Calculations with AM05 in VASP were run on one candidate at a time to find which of 12 crystals with the half-Heusler structure had a Fermi velocity of 2.21 ×10⁵ m/s, within 0.30 ×10⁵ m/s.

The following values of volume per atom, one per candidate, came from earlier calculations.

| candidate | volume per atom (Å³) |
|---|---|
| VNiSi | 13.2 |
| NbNiSi | 14.8 |
| MnPtSb | 19.2 |
| MgAuSb | 22.4 |
| FeNiSb | 15.9 |
| MnNiSb | 16.4 |
| PtReSb | 19.3 |
| MgAgSb | 22.6 |
| MgPtSb | 20.5 |
| LiMgSb | 21.0 |
| TaNiSi | 14.6 |
| NiMoSi | 14.1 |

In earlier results for crystals with the half-Heusler structure, a higher Fermi velocity was mostly found where the volume per atom was larger. This trend guided the search.

The first calculation, for TaNiSi, gave 3.89 ×10⁵ m/s. To bring the value down toward the target, VNiSi was taken next for its smaller volume per atom of 13.2 Å³. The result was 1.45 ×10⁵ m/s. The last two results, joined by a straight line, suggested a volume per atom of about 13.6 Å³. The next run was therefore for NiMoSi, at 14.1 Å³, and gave 2.08 ×10⁵ m/s. The tolerance was met with this crystal, and the search ended.